### ZnReS4 (P2/m): finding the pressure that gives the wanted lattice parameter b

For ZnReS4 (P2/m), which pressure gives a lattice parameter b of 3.557 Å? A result within 0.005 Å counts. We find out with PBEsol in GPAW 26.7.0. Pick from 0, 3, 6, 9 and 12 GPa. Those are the only settings we can run.

First run: at 0 GPa, we get 3.654 Å. The last value was too high. Since pressure usually shortens the lattice parameters, the right move is toward 6 GPa. The result there is 3.603 Å.

A straight line through the last two points meets the target at roughly 11.4 GPa. So we try 12 GPa next. The result is 3.559 Å. The search ends here, after three runs, since this result meets the target within the tolerance.